Biaxial strain in the (010) plane and the density of ZrHfTi2N4 (Pmmm)

The question addressed here is at which biaxial strain in the (010) plane the density of ZrHfTi2N4 (Pmmm) comes to 7.97 g/cm³, allowing a deviation of 0.02 g/cm³. Calculations with r2SCAN, run in the unnamed code, are used to answer it. Because runs are possible only at -0.8, 0, +0.8 and +1.6 %, any setting outside this list lies beyond what the data set can address.

The first run, at 0 %, gives 8.10 g/cm³.

The value so far was too high, and since stretching a crystal usually lowers its density, the search moved to +1.6 %, which gave 7.91 g/cm³.

From a straight line through the previous two points, the target should lie at about +1.09 %. The run at +0.8 %, the closest setting available, returns 8.00 g/cm³.

Although the target of 7.97 g/cm³ lies between the results of +0.8 % and +1.6 %, which are neighbours among the available settings, neither result is within the tolerance, so no setting was found. Of the two, +0.8 % is closer, at 8.00 g/cm³, and a straight line through both results reaches the target near +1.07 %.